# Target minimum direct gap in crystals of space group P2_1/c

Among 9 crystals of space group P2_1/c, the target is a minimum direct gap of 4.0 eV to within 0.1 eV. Calculations use HSE06+D3(BJ) in the unnamed code and treat one candidate at a time.

The candidates and their mean nearest-neighbour distances, as obtained in earlier calculations, are as follows.

| candidate | mean nearest-neighbour distance (Å) |
|---|---|
| ZnH10C10N2F4 | 1.22 |
| HgH6C2 | 1.20 |
| H3SeC4 | 1.21 |
| TeH4CN2 | 1.19 |
| CdH6C2 | 1.21 |
| As2TeH4C | 1.59 |
| ZnH10C10Br4N2 | 1.34 |
| C5F4 | 1.33 |
| ZnH6C2 | 1.18 |

Among crystals of space group P2_1/c, a larger mean nearest-neighbour distance has mostly gone with a smaller minimum direct gap in earlier results, and the search uses this as a guide.

For ZnH6C2, the first candidate, the minimum direct gap comes out at 5.7 eV. To bring the value down, C5F4 is chosen for its larger mean nearest-neighbour distance of 1.33 Å. It yields 4.1 eV. This crystal meets the target of 4.0 eV, and the search stops here.